We seek the biaxial strain in the (110) plane at which GaAs (zinc blende) has a volume per atom of 23.2 Å³, within 0.1 Å³. The calculations use PBE in VASP. The search is limited to the settings -1.5, -0.75, 0, +0.75 and +1.5 %.

A run at 0 % comes first. It returns 23.7 Å³. The value so far is too high. We know that stretching a crystal usually gives it more volume. The next setting is therefore −0.75 %. It gives 23.5 Å³.

Draw a straight line through the last two points. It meets the target near −1.88 %. At −1.5 %, the closest setting, we get 23.2 Å³. The target of 23.2 Å³ is met within the tolerance. The search stops here.

Each run described above appears once in the next table. The rows follow the order of the calculations.

```
strain (%)  volume per atom (Å³)
0                           23.7
−0.75                       23.5
−1.5                        23.2
```